The goal was to find, among 8 crystals that contain tantalum, a crystal with a density of 6.70 g/cm³, give or take 0.10 g/cm³. Candidates were calculated one by one with PBE+U in VASP. For each candidate, the mean atomic mass was known beforehand:

| candidate | structure | mean atomic mass (u) |
|---|---|---|
| BaTaO3 | cubic perovskite | 73 |
| Ta2O5 | C2/m | 63 |
| TiTaPb2O6 | P4/mmm | 74 |
| Ca2TiTaO6 | P4/mmm | 40 |
| Ba2TiTaO6 | P4/mmm | 60 |
| Sr2TiTaO6 | P4/mmm | 50 |
| TaFeSb | half-Heusler | 120 |
| CaTa2O6 | Fm-3m | 55 |

For crystals that contain tantalum, earlier results suggested that a higher mean atomic mass usually meant a higher density, so the search followed that lead.

1. The search began with Ca2TiTaO6, which gave 5.34 g/cm³.
2. Since the value was below the target, CaTa2O6 was tried next, with a higher mean atomic mass of 55 u. The result was 6.63 g/cm³.

That was close enough to 6.70 g/cm³, so this crystal was the one the search had been looking for. It took two runs.